For ZnCdSi2O6 (R3), the aim was to find the strain along [1-100] under uniaxial stress at which the transverse strain came to −0.64 %, to within 0.09 %. This was done by calculations with PBEsol, using the unnamed code. Only the settings -3, -1.5, +1.5 and +3 % were open to calculation.

At +1.5 %, the first calculation yielded −0.44 %.

So far the result had been too high. It is known that a crystal that is stretched in one direction usually shrinks across it. The search therefore moved to +3 %, and this gave −0.87 %.

The search ended without success. Between the neighbouring settings +1.5 % and +3 % the result crossed the target of −0.64 %, but both values lay outside the tolerance. The nearer of the two was +1.5 %, at −0.44 %, and a straight line between them gave about +2.2 % for the target.